# Which of the crystals of space group R-3m has the wanted maximum zone-centre phonon frequency without LO shift

The aim is to find, among 16 crystals of space group R-3m, one with a maximum zone-centre phonon frequency without LO shift of 329 cm⁻¹, within 20 cm⁻¹. Candidates are calculated one at a time with PBEsol in GPAW 26.7.0.

Each candidate's mean nearest-neighbour distance, known from earlier calculations, is given in the following table.

| candidate | mean nearest-neighbour distance (Å) |
|---|---|
| NaCrS2 | 2.5061 |
| TiTaSi2 | 2.5257 |
| RbBiSe2 | 3.0651 |
| Sn2TeSe | 3.0204 |
| ZrAlC2 | 2.2294 |
| NaScO2 | 2.1982 |
| Ca2PCl | 2.8525 |
| RbNaF2 | 2.4980 |
| Ba2PCl | 3.1970 |
| CuIr | 2.6174 |
| KNaF2 | 2.4386 |
| Sr2PCl | 3.0197 |
| NaAs3 | 2.4448 |
| Ca2AsCl | 2.9059 |
| CsLaSe2 | 3.1556 |
| FePd | 2.6465 |

Among crystals of space group R-3m, a larger mean nearest-neighbour distance has mostly gone with a lower maximum zone-centre phonon frequency without LO shift in earlier results. The search uses this as a guide.

Starting with Ca2AsCl, the maximum zone-centre phonon frequency without LO shift comes out as 237 cm⁻¹. Since the result is too low, FePd is chosen for its smaller mean nearest-neighbour distance (2.6465 Å). It gives 251 cm⁻¹. Too low. Next comes NaAs3, whose mean nearest-neighbour distance is smaller at 2.4448 Å, and it gives 342 cm⁻¹. Here the result falls within the tolerance, identifying this crystal as the one looked for.